The target is a static permittivity of 14.88, within 0.30. There are 12 crystals with the zinc-blende structure to choose from. Each is calculated in turn with PBEsol in VASP 6.6.1. Earlier calculations give the band gap of each candidate. The table lists these values.

| candidate | band gap (eV) |
|---|---|
| AlP | 1.45 |
| BeO | 6.67 |
| AlSb | 1.13 |
| BeSe | 2.46 |
| BeTe | 1.83 |
| BN | 4.28 |
| CsCl | 4.47 |
| BP | 1.11 |
| AlAs | 1.34 |
| SiGe | 0.46 |
| ScAs | 1.48 |
| AlN | 3.18 |

Among crystals with the zinc-blende structure, a larger band gap mostly goes with a lower static permittivity. This follows from earlier results and guides the search.

First, AlP is calculated. The result is 10.53. Too low. A crystal with a smaller band gap is next. SiGe has 0.46 eV and gives 15.05. The value fits the target within the tolerance. The search ends after two runs.